We want to find the strain along [0001] under uniaxial stress at which Cs2O (R-3m) has a minimum direct gap of 0.900 eV, give or take 0.005 eV. To get there, we run PBE in VASP 6.6.1. The runs are limited to -2, -1, 0, +1 and +2 %, with nothing in between.

Starting at 0 %, we get 0.971 eV.

That's too high, and from one run we can't tell which way to go, so we try -2 %. It gives 1.003 eV.

The last change went the wrong way. On the other side, at +1 %, we get 0.925 eV.

A linear estimate based on the last two runs says about +2.0 %. The nearest setting we have is +2 %, giving 0.903 eV.

That's within the tolerance of the target, so we can stop here.